Reaching a target density for ZrNbVN3 (Imm2) by adjusting the biaxial strain in the (001) plane

We want the density of ZrNbVN3 (Imm2) to equal 7.15 g/cm³, within 0.01 g/cm³. The setting we vary is the biaxial strain in the (001) plane. Each run is a MACE-MPA-0 calculation in MACE. Only the following settings can be chosen for a run: -2.4, -1.6, -0.8 and 0 %.

Our starting point is 0 %. There the calculation gives 7.09 g/cm³. The current value is too low. Here the physics helps, since stretching a crystal usually lowers its density. The next setting is therefore -0.8 %. It gives 7.15 g/cm³. This result is within the tolerance. No more runs are needed.